### Searching crystals of space group I-42d for a given maximum zone-centre phonon frequency without LO shift

Among 9 crystals of space group I-42d, we look for one with a maximum zone-centre phonon frequency without LO shift of 895 cm⁻¹, to within 20 cm⁻¹. Each candidate is calculated in turn, with SevenNet-0 in SevenNet 0.13.0. For reference, these are the bulk moduli of the candidates from earlier calculations.

| candidate | bulk modulus (GPa) |
|---|---|
| LiGaS2 | 38.67 |
| Si2PbN4 | 151.44 |
| B2PN | 169.65 |
| MnCdS2 | 53.50 |
| ZnBeS2 | 75.95 |
| Al2GeSe | 48.19 |
| BeGeN2 | 196.81 |
| MgGeN2 | 147.85 |
| MnCdSe2 | 52.65 |

For crystals of space group I-42d, earlier results suggest a simple rule: a higher bulk modulus mostly means a higher maximum zone-centre phonon frequency without LO shift. We follow it here.

Starting with MnCdSe2, we get 210 cm⁻¹.

The value is too low. Going to a higher bulk modulus, the next candidate is B2PN at 169.65 GPa, giving 904 cm⁻¹.

Close enough to 895 cm⁻¹. This crystal is the one we were after.